## Tuning the mean nearest-neighbour distance of NbNi3 (Pmmn) by biaxial strain in the (001) plane

At which biaxial strain in the (001) plane does the mean nearest-neighbour distance of NbNi3 (Pmmn) come to 2.5327 Å, within 0.0030 Å? Calculations with PBE in VASP are used to answer this. No runs can be made at settings other than -3, -2, -1 and 0 %.

The first run, at -3 %, gives 2.4730 Å. The value so far is too low. Since stretching a crystal usually moves its atoms apart, the next setting is -1 %, which gives 2.5248 Å. The change was in the right direction but too small. A run further on, at 0 %, gives 2.5335 Å. With this result the target of 2.5327 Å is met within the tolerance, after three runs in total. The exact target of 2.5327 Å lies at about -0.09 % when interpolated between the runs.